# Target minimum direct gap of AlIn2Se3 (P1): scan in strain along [010] under uniaxial stress

This section finds the strain along [010] under uniaxial stress giving AlIn2Se3 (P1) a minimum direct gap of 0.52 eV, within 0.01 eV, using rev-vdW-DF2 calculations in VASP. The permitted settings are 0, +1.2, +2.4 and +3.6 %. No other values can be requested.

At 0 %, the first calculation yields 0.69 eV. After the first run, at a boundary setting, the value exceeded the target. The search continues on the one remaining side with +1.2 %, which yields 0.61 eV. From the last two points, a straight line predicts the target at about +2.5 %. Running at +2.4 %, the nearest available value, gives 0.52 eV. This value meets the target within the tolerance, and the search is finished after three runs.